### Finding the pressure that gives LaS (rock salt) the wanted bulk modulus

I want to know at what pressure the bulk modulus of LaS (rock salt) comes to 116.2 GPa, within 1.0 GPa, and I determine this from PBEsol calculations run in VASP. The settings open to me are 0, 2, 4 and 6 GPa. Nothing in between can be run.

Starting point: 0 GPa, with a result of 90.5 GPa. I began at one end of the available settings. The value was too low, so the only settings left to try were on one side, and I continued with 4 GPa. It gave 108.0 GPa.

The straight line through the last two results meets the target at about 5.9 GPa. At 6 GPa, the closest setting, the result is 116.5 GPa. That meets the target within tolerance. I ended the search after three runs.